The aim is to find the pressure that gives NbB2 (P6/mmm) a density of 7.11 g/cm³, to within 0.01 g/cm³. Runs with PBEsol in VASP settle the question. Runs are available only at the following settings: 0, 2, 4, 6 and 8 GPa.

The first calculation is done at 2 GPa and comes out at 7.02 g/cm³. Going to 6 GPa is the natural next step, because the value is too low and pressure raises the density. The run at 6 GPa gives 7.11 g/cm³. That is within the tolerance, so the search ends here.